### Target substitution energy in magnesium-doped crystals that contain sulfur

Among 8 magnesium-doped crystals that contain sulfur, the target is a substitution energy of -1.25 eV to within 0.03 eV. Calculations use SevenNet-0 in SevenNet 0.13.0 and treat one candidate at a time. The table below lists the change in volume per atom of every candidate, taken from earlier calculations.

| candidate | crystal structure | defect | change in volume (%) |
|---|---|---|---|
| PbS | rock salt | Mg-doped, cell of 32 atoms | -2.1 |
| Cd6Se5S | R3 | Mg-doped, cell of 24 atoms | -0.9 |
| Li4SiGeS6 | Cm | Mg-doped, cell of 36 atoms | 0.1 |
| ZnCr2S4 | spinel | Mg-doped, cell of 28 atoms | 1.3 |
| Zn3CdSeS3 | P3m1 | Mg-doped, +3% biaxial strain in the (0001) plane, cell of 32 atoms | 0.4 |
| Zn2Cd3HgS6 | Cm | Mg-doped, cell of 36 atoms | -0.7 |
| ZnS | zinc blende | Mg-doped, cell of 32 atoms | 0.8 |
| Ni3S4 | Fd-3m | Mg-doped, cell of 28 atoms | 3.4 |

Among magnesium-doped crystals that contain sulfur, a larger change in volume per atom has mostly gone with a higher substitution energy in earlier results, and the search uses this as a guide.

We start with Mg-doped PbS: -1.32 eV.

Too low. Next is Mg-doped Cd6Se5S, whose change in volume per atom is larger at -0.9 %. Result: -1.24 eV.

With this result the crystal in question is found, after two runs.